Search among crystals that contain germanium for a given minimum direct gap

Which of 12 crystals that contain germanium has a minimum direct gap of 2.485 eV, within 0.090 eV? This was determined by calculating the minimum direct gap of one candidate at a time in GPAW 26.7.0 with revPBE. Structural relaxation was done separately with PBE, and the relaxed structures were used as input.

The mean atomic mass is already known for every candidate and is listed below.

| candidate | mean atomic mass (u) |
|---|---|
| SiGeSn2O8 (Cmm2) | 38.8 |
| Si4GeSn (Imm2) | 50.6 |
| ZnGeO2 (Cmc2_1) | 42.5 |
| MgZnGe2O6 (Pmc2_1) | 33.1 |
| Ge2Sn2Te3S (Cm) | 99.7 |
| MgGeO2 (Cmc2_1) | 32.2 |
| SiGeO4 (C222_1) | 27.5 |
| HfGeO4 (P-4m2) | 52.5 |
| SiGeSn2O8 (Pmmm) | 38.8 |
| GeSiC2 (R3m) | 31.2 |
| SiGeO4 (P-42_1m) | 27.5 |
| Si14GeSn (P-42m) | 36.5 |

For crystals that contain germanium, earlier results show that a higher mean atomic mass mostly goes with a smaller minimum direct gap. This was used to guide the choice. For SiGeSn2O8 (Cmm2), taken as the first candidate, 0.980 eV is obtained. Too low a value is obtained, so the search moves to a lower mean atomic mass. SiGeO4 (C222_1), at 27.5 u, gives 4.431 eV. A straight line through the last two results puts the target at a mean atomic mass of about 33.9 u. Of the remaining candidates, MgZnGe2O6 comes nearest (33.1 u), and it gives 2.319 eV. Taking the last two results as a straight line, the target corresponds to a mean atomic mass of roughly 32.7 u. MgGeO2 (32.2 u) is the nearest remaining candidate, and 2.443 eV is obtained for it. This is therefore the crystal that was being looked for, with the target of 2.485 eV met within tolerance.